Among 13 crystals of three elements, which one comes to a mean nearest-neighbour distance of 2.104 Å, within 0.040 Å? To find out, PBEsol calculations are run in Quantum ESPRESSO 7.5, one crystal at a time. For every candidate the mean atomic mass is known in advance. It is given in the table below.

| candidate | mean atomic mass (u) |
|---|---|
| Al2BN3 (I-4m2) | 17.80 |
| BaCuP (P6_3/mmc) | 77.28 |
| NbVC2 (R-3m) | 41.97 |
| Y6FeCu3 (P-6) | 77.99 |
| ZrNiGe2 (Pmn2_1) | 73.79 |
| AlBAs2 (P-4m2) | 46.91 |
| MgReN2 (P6_3/mmc) | 59.63 |
| CuCrO2 (R-3m) | 36.88 |
| Rb2PtCl4 (P4/mmm) | 72.55 |
| ZrGeC2 (P3m1) | 46.97 |
| AgPt2Ir (C2/m) | 172.56 |
| Cu3AsS3 (R3c) | 51.68 |
| CaCO3 (Pnma) | 20.02 |

Among crystals of three elements, a higher mean atomic mass has mostly gone with a larger mean nearest-neighbour distance in earlier results. The search uses this to pick candidates.

The search begins with Al2BN3, whose mean nearest-neighbour distance is 1.764 Å. Too low, so a higher mean atomic mass is wanted next. Cu3AsS3, with 51.68 u, gives 2.229 Å. A straight line through the last two results puts the target at a mean atomic mass of about 42.57 u. Of the crystals left, NbVC2 comes nearest, at 41.97 u, and gives 2.125 Å. So this crystal meets the target 2.104 Å, and no further candidates need to be checked.